Which of 8 crystals of space group I4/mmm that contain bismuth has a density of states near the Fermi level of 0.60 states/eV per atom within 0.01 states/eV per atom? To answer this, the density of states near the Fermi level was calculated candidate by candidate using PBEsol in GPAW.

For all candidates, the mean atomic mass is already known and is given in the following table.

```
candidate,mean atomic mass (u)
PtBi2,204
AgBi2,175
NaYBi,107
Ce2BiO2,104
Bi2TeO2,116
SrSnBi2,156
Cu2BiPS2,72
Ba2Bi,161
```

Among crystals of space group I4/mmm that contain bismuth, a higher mean atomic mass has mostly gone with a lower density of states near the Fermi level in earlier results, and the selection was made accordingly. First, PtBi2 was calculated. The result is 0.44 states/eV per atom. This is below the target, so a crystal with a lower mean atomic mass was chosen next: AgBi2, whose mean atomic mass is 175 u. It gives 0.52 states/eV per atom. The linear estimate from the last two results is a mean atomic mass of about 146 u. The closest remaining candidate is SrSnBi2, with 156 u, and it yields 0.59 states/eV per atom. This crystal is the one sought, and the search ends after three runs.